The question now is at which biaxial strain in the (0001) plane the volume per atom of Ga4SbAs3 (R3m) reaches 23.271 Å³, to within 0.040 Å³. I answer it with PET-OMAD-S calculations in UPET. Runs are possible at -2.4, -1.6, -0.8 and 0 %, and at no other settings.

My first calculation is at 0 %. It gives 24.115 Å³. So far the result is too high, and I know that stretching a crystal usually gives it more volume. That points me to -0.8 %. It gives 23.816 Å³. A linear estimate based on the last two runs points to about -2.26 %. At -2.4 %, the nearest available setting, the result is 23.255 Å³. That is within the tolerance, so I stop here.